Searching crystals of space group Pmm2 for a target maximum zone-centre phonon frequency without LO shift

Which of 16 crystals of space group Pmm2 has a maximum zone-centre phonon frequency without LO shift of 859.2 cm⁻¹, within 20.0 cm⁻¹? We answer this one candidate at a time. Each calculation uses PBEsol in the unnamed plane-wave code. Earlier calculations give the volume per atom of each candidate. The table lists these values.

```
candidate   volume per atom (Å³)
BaZr2GeO6                  14.30
ZnCdSeS                    23.41
Ta2NbVN4                   10.13
SrHfTiPbO6                 13.15
RuOsB4                      8.95
Al2In2P3N                  19.77
MgCdSeS                    25.28
VWSiC                      12.28
ZrTi2VSi4                  14.99
TaMoN2                     10.27
K2NbBiO6                   13.77
PtIrWMo                    14.77
In6Sb3AsP2                 30.27
CaTi2PbO6                  12.67
GaInAsN                    18.57
Ta2WMoC4                   10.75
```

Earlier results for crystals of space group Pmm2 show a pattern. Those with a larger volume per atom mostly have a lower maximum zone-centre phonon frequency without LO shift. This guides the choice.

Ta2WMoC4 is calculated first. Its maximum zone-centre phonon frequency without LO shift is 649.2 cm⁻¹. The result lies below the target. So we move to a smaller volume per atom. RuOsB4, with 8.95 Å³, gives 846.0 cm⁻¹. This matches the target of 859.2 cm⁻¹. The crystal sought is found after two runs.